### Reaching a target mean nearest-neighbour distance in NaLiAu2Ge2 (Imm2) by adjusting the biaxial strain in the (100) plane

Which biaxial strain in the (100) plane gives NaLiAu2Ge2 (Imm2) a mean nearest-neighbour distance of 2.6860 Å, within 0.0009 Å? Calculations with r2SCAN, carried out in VASP, settle this. Calculations are available only at 0, +0.8, +1.6 and +2.4 %.

The first setting tried is 0 %. It gives 2.6751 Å. Because stretching a crystal usually moves its atoms apart, the search can respond to a value that is too low in a definite way. It continues with +0.8 %. That run gives 2.6810 Å. Fitting a straight line through the last two runs suggests about +1.48 %. At +1.6 %, the nearest available setting, the value is 2.6854 Å. This meets the target of 2.6860 Å within the tolerance. Three runs were needed in total.